# Finding the pressure that gives CdPbTeSe (R3m) a chosen mean nearest-neighbour distance

At which pressure does the mean nearest-neighbour distance of CdPbTeSe (R3m) reach 2.8806 Å, within 0.0040 Å? Calculations with PBEsol in GPAW 26.7.0 answer this. Calculations are available only at the following settings: 0, 1.5, 3, 4.5 and 6 GPa.

At 6 GPa, the first calculation gives 2.8556 Å. The value so far is too low. Since pressure usually brings the atoms closer together, the next setting should lie on the side this indicates, so we try 4.5 GPa. It gives 2.8735 Å.

We are closer now, though not yet there, so we go on in the same direction to 3 GPa. This gives 2.8932 Å. No available setting meets the target. The neighbouring settings 3 GPa and 4.5 GPa give results on either side of 2.8806 Å, yet both fall outside the tolerance. The nearest is 4.5 GPa, with 2.8735 Å, and linear interpolation between the two places the target at about 4.0 GPa.